Selecting from crystals of space group C2/m by density

Candidates from 8 crystals of space group C2/m are calculated one by one with PBE in VASP until one has a density of 1.8 g/cm³ within 0.4 g/cm³.

Each candidate's mean atomic mass, already known, is listed in the table.

\begin{tabular}{lr}
\hline
candidate & mean atomic mass (u) \\
\hline
Mg2Si3 & 26.6 \\
ZrAl3B3N & 27.3 \\
Hf2TaN4 & 84.9 \\
Hf3C2 & 111.9 \\
MoTe2 & 117.0 \\
Sb2Te4O & 110.0 \\
Fe & 55.8 \\
Si3C4 & 18.9 \\
\hline
\end{tabular}

Since earlier results for crystals of space group C2/m show that a higher mean atomic mass mostly goes with a higher density, the choice follows this trend.

We start with Hf3C2, whose density comes out as 12.4 g/cm³. Being too high, the result calls for a lower mean atomic mass. Si3C4, with 18.9 u, gives 2.1 g/cm³. This is the crystal sought, and the search ends.